Among 10 crystals that contain gallium, we look for one with a transverse speed of sound of 1.9 km/s within 0.1 km/s, calculating the transverse speed of sound with PET-MAD-S 1.6 in UPET for one candidate at a time. Previous calculations already determine the mean nearest-neighbour distance for every candidate, which the table summarises.

```
candidate       structure  mean nearest-neighbour distance (Å)
GaN             rock salt                               2.1096
Ga2In3N5             C2/m                               2.1360
AlGa4P5             I-4m2                               2.3613
Al2GaP3              Imm2                               2.3667
Ga2InN3             I-4m2                               1.9921
Ga2Au        antifluorite                               2.6380
Ga3In2AsN4             P1                               2.0519
Al2Ga2SbAs3          Pmm2                               2.4851
Na3LiGa4S8            P-4                               2.3816
GaPt3          Cu3Au type                               2.7643
```

Earlier results establish a rule that holds for crystals that contain gallium: as the mean nearest-neighbour distance rises, the transverse speed of sound mostly falls. This rule steers the search.

The first candidate is Na3LiGa4S8, and its transverse speed of sound comes out as 2.1 km/s.

This is too high, so we turn to a crystal with a larger mean nearest-neighbour distance: Al2Ga2SbAs3, with 2.4851 Å, which gives 2.8 km/s.

The result for Al2Ga2SbAs3 goes against the rule of thumb and away from the target, showing that the mean nearest-neighbour distance does not settle the question alone. To bring the result down, we take a crystal with a larger mean nearest-neighbour distance, namely GaPt3 at 2.7643 Å. Its result is 1.9 km/s.

The value lies within the tolerance, so this is the crystal in question and no further candidates need checking.